Search among 14 crystals that contain bismuth for a band gap of 1.1 eV, tolerance 0.1 eV. Each candidate run separately with HSE06 in VASP.

Mean atomic mass for all candidates, known beforehand:

| candidate | structure | mean atomic mass (u) |
|---|---|---|
| BiSb2As5Te6 | Pm | 114 |
| YBiO3 | P-3m1 | 69 |
| Bi2SeO2 | I4/mmm | 106 |
| Cs2AgBiBr6 | Fm-3m | 106 |
| AgBiSe2 | R3m | 119 |
| Bi2TeO2 | I4/mmm | 116 |
| AlBiO3 | R-3c | 57 |
| BiTe | rock salt | 168 |
| Ca8Bi3PO2 | Amm2 | 72 |
| In2BiAs | P-4m2 | 128 |
| Ge2Bi2Se5 | Cm | 106 |
| Cs2AgBiCl6 | Fm-3m | 80 |
| SrBi2O6 | P-31m | 67 |
| Sn2Bi2O7 | Fd-3m | 70 |

For crystals that contain bismuth, a higher mean atomic mass mostly goes with a smaller band gap. That is from earlier results. We use it to pick the next candidate. Run 1 is Bi2TeO2. Its band gap comes out at 0.3 eV. Under target, so lower mean atomic mass next. Candidate Bi2SeO2, mean atomic mass 106 u. Result: 1.1 eV. This is the crystal we were looking for. The search ends.